**Determination of the biaxial strain in the (001) plane required for a target minimum direct gap in Si2Ge3Sn (Cc)**

For Si2Ge3Sn (Cc), the biaxial strain in the (001) plane required to bring the minimum direct gap to 0.928 eV, within 0.030 eV, was established by a series of r2SCAN+rVV10 calculations with VASP. The crystal structures had been relaxed beforehand with r2SCAN. No runs are possible at settings other than -1.5, -0.75, 0, +0.75 and +1.5 %.

The search was started at 0 %, where 0.793 eV was found. As the result fell short of the target and one run does not indicate the direction, a second calculation was performed at +1.5 %, yielding 0.396 eV. The target is reached at about -0.51 % according to a straight line through the last two results. At -0.75 %, the closest available setting, 0.943 eV was found. With this value, the target is reproduced within the tolerance, and the search was terminated.